**Which of the crystals that contain niobium has the wanted effective electron mass?**

Task: which of 10 crystals that contain niobium has an effective electron mass of 1.1 mₑ, within 0.1 mₑ? We calculate the effective electron mass with r2SCAN+D3(BJ)-ATM in the unnamed plane-wave code, one candidate at a time.

Here is the minimum direct gap for each candidate, taken from earlier calculations.

| candidate | structure | minimum direct gap (eV) |
|---|---|---|
| TaNbAl2O8 | Cm | 4.374 |
| RbKNb2O6 | R3m | 2.836 |
| Na3LiNb4O12 | C2 | 4.350 |
| CsKNb2O6 | R3m | 3.199 |
| NbGaO4 | P2/c | 3.734 |
| NbBiC2 | P6_3mc | 1.435 |
| NbReMoS6 | Cm | 1.128 |
| KNaNb2O6 | R3m | 2.733 |
| Li2TaNbO6 | R-3 | 3.468 |
| LiNbS3 | R3c | 1.223 |

Earlier results for crystals that contain niobium show a pattern. Those with a larger minimum direct gap mostly have a larger effective electron mass. This guides our choice.

The first candidate is Li2TaNbO6. The calculation gives 0.7 mₑ. The value is below the target. So the next crystal should have a larger minimum direct gap. Na3LiNb4O12 has 4.350 eV, and it gives 2.9 mₑ. We draw a straight line through the last two results. It points to a minimum direct gap of about 3.628 eV. The closest remaining crystal is NbGaO4 (3.734 eV). Its result is 1.1 mₑ. This value is close enough to 1.1 mₑ. We have found our crystal.